## Searching among crystals that contain cobalt for a target volume per atom

The search covers 15 crystals that contain cobalt, of which one with a volume per atom of 10.7 Å³, to within 0.2 Å³, is required. Each candidate is calculated individually with PBE in VASP.

For each candidate, the mean atomic mass is already available and is listed below.

| candidate | structure | mean atomic mass (u) |
|---|---|---|
| LiDy3Cr2Co | Cmcm | 93.91 |
| CoCu2Ag | P2/m | 73.47 |
| Na2Co3Au | P6_3/mmc | 69.96 |
| MnCr3Co2C4 | Cmcm | 37.68 |
| FeCoNi8PdPt | Pm | 73.82 |
| NdFe4Co2Ge6 | Cmcm | 70.87 |
| AlCo2Si2 | P-3m1 | 40.20 |
| Co2RhRu | C2/m | 80.46 |
| AlCo | WC type | 42.96 |
| FeCoMo | Cmcm | 70.24 |
| CoNi2Ge6 | I4/mmm | 68.01 |
| Al5CoPt3Ru | Amm2 | 88.02 |
| Mn2AlIn3Co2 | Fmmm | 74.90 |
| Li2In3Co9C4 | P6/mmm | 52.04 |
| Fe7Co4Mo6C5 | C2/m | 57.38 |

Previous results for crystals that contain cobalt indicate that the volume per atom is mostly larger where the mean atomic mass is higher. This relation informs the selection.

The search begins with CoCu2Ag, whose volume per atom is calculated to be 13.3 Å³.

This result is too high, so a crystal with a lower mean atomic mass is taken next: Fe7Co4Mo6C5, with a mean atomic mass of 57.38 u. It gives 10.7 Å³.

This crystal thus satisfies the criterion, and the search ends here.